Screening of crystals of three elements for a specified mean nearest-neighbour distance

The aim was to find, among 10 crystals of three elements, a crystal whose mean nearest-neighbour distance equals 2.551 Å to within 0.050 Å. Each candidate was calculated in turn using PBE+D4 in CP2K. Below, the candidates are listed together with their previously known mean atomic mass.

\begin{tabular}{lr}
\hline
candidate & mean atomic mass (u) \\
\hline
AlGa3P4 (P-43m) & 45.01 \\
Cd4Cu7Ag (Amm2) & 83.53 \\
Rb3NaBr4 (Pm-3m) & 74.88 \\
Ga3AsN2 (Imm2) & 52.02 \\
RbKBr2 (P4/mmm) & 71.09 \\
MgSiN2 (R-3m) & 20.10 \\
Mg3ZnS4 (P-6m2) & 33.32 \\
Mg3Zn2O5 (C2/m) & 28.37 \\
Ba3BiN (P6\_3/mmc) & 127.00 \\
Zn2CdSe3 (I-4m2) & 80.01 \\
\hline
\end{tabular}

For crystals of three elements, previous calculations indicate that those with a higher mean atomic mass mostly also have a larger mean nearest-neighbour distance, and the next candidate was chosen on this basis.

1. The first candidate, MgSiN2, gave a mean nearest-neighbour distance of 1.988 Å.
2. With the result below the target, the search moved to Ga3AsN2, whose mean atomic mass is higher at 52.02 u, and obtained 2.041 Å.
3. To raise the value, a candidate with a higher mean atomic mass was selected. Cd4Cu7Ag, with 83.53 u, gave 2.605 Å.
4. Linear estimation from the two most recent results points to a mean atomic mass of about 80.51 u. Among the remaining crystals, Zn2CdSe3, with 80.01 u, is closest and gave 2.494 Å.

On the basis of the results obtained so far and the rule that guided the search, the sought crystal should have a mean atomic mass between 80.01 u and 83.53 u. None of the untried candidates falls within this range. The closest value found was that of Cd4Cu7Ag, at 2.605 Å.